The question is at which pressure the density of KLuS2 (R-3m) reaches 4.62 g/cm³, within 0.01 g/cm³. I answered it with calculations using PBE in VASP 6.6.1. Runs were only possible at 0, 0.5, 1 and 2 GPa, so the answer is limited to those points.

A first run at 0 GPa yields 4.59 g/cm³.

Given that pressure raises the density and that the result is too low, 1 GPa is next. That run returned 4.69 g/cm³.

Drawing a straight line through the last two points puts the target near 0.30 GPa. At 0.5 GPa, the closest setting available, the result is 4.64 g/cm³.

Neither 0 GPa nor 0.5 GPa gets within tolerance, although 4.62 g/cm³ lies between their results and no setting sits between them. Best of the two is 0.5 GPa with 4.64 g/cm³. Linear interpolation suggests the target corresponds to about 0.30 GPa.